# Which of the crystals of three elements meets a target elastic constant C11

Among 10 crystals of three elements, one with an elastic constant C11 of 150.11 GPa within 9.00 GPa is the goal. We compute the elastic constant C11 candidate by candidate with CHGNet 0.3.0 in the chgnet package. The following table reports the mean nearest-neighbour distance of each candidate as known from earlier calculations.

| candidate | structure | mean nearest-neighbour distance (Å) |
|---|---|---|
| SnSO | P2_13 | 2.3259 |
| CeRh3B | Pm-3m | 2.2973 |
| SrCuO2 | P4/mmm | 2.1369 |
| ScFe3O6 | R3 | 2.0050 |
| ScIn3N4 | R3m | 2.1607 |
| NaCrS2 | P-3m1 | 2.5427 |
| VIr3O6 | R3 | 2.0382 |
| MgSnO3 | cubic perovskite | 2.1813 |
| TiVO4 | I-4m2 | 1.9408 |
| CsSnF3 | cubic perovskite | 2.5801 |

Among crystals of three elements, a larger mean nearest-neighbour distance mostly goes with a lower elastic constant C11, as earlier results show. The search uses this to pick candidates. A calculation for SrCuO2, the first candidate, yields 218.62 GPa. To bring the result down, the next candidate is CeRh3B, whose mean nearest-neighbour distance of 2.2973 Å is larger. It gives 271.21 GPa. Contrary to the rule of thumb, CeRh3B takes the result further from the target. The mean nearest-neighbour distance evidently does not decide everything, and we continue. Since the value is too high, the search moves to CsSnF3, whose mean nearest-neighbour distance is larger at 2.5801 Å. Its result is 58.92 GPa. The value lies below the target, and SnSO, with a smaller mean nearest-neighbour distance of 2.3259 Å, comes next. The calculation yields 151.42 GPa. This crystal is the one the search looks for, so the search ends.